## Finding the biaxial strain in the (111) plane that gives ScAl (CsCl type) a chosen density of states near the Fermi level

The aim is to find the biaxial strain in the (111) plane for which ScAl (CsCl type) has a density of states near the Fermi level of 0.482 states/eV per atom, with a tolerance of 0.004 states/eV per atom. Each run is a calculation with PBEsol in VASP. Results can be looked up for the settings 0, +1.5, +3 and +4.5 %, but not for any intermediate setting.

The first run, at +1.5 %, gives 0.421 states/eV per atom.

Too low. Since one point says nothing about the direction, we make a second run at +3 %, which gives 0.451 states/eV per atom.

A linear estimate from the last two runs puts the target near +4.5 %. We use the closest available setting, +4.5 %, and get 0.484 states/eV per atom.

The target is reached at +4.5 %, where the value is 0.484 states/eV per atom. That took three runs altogether.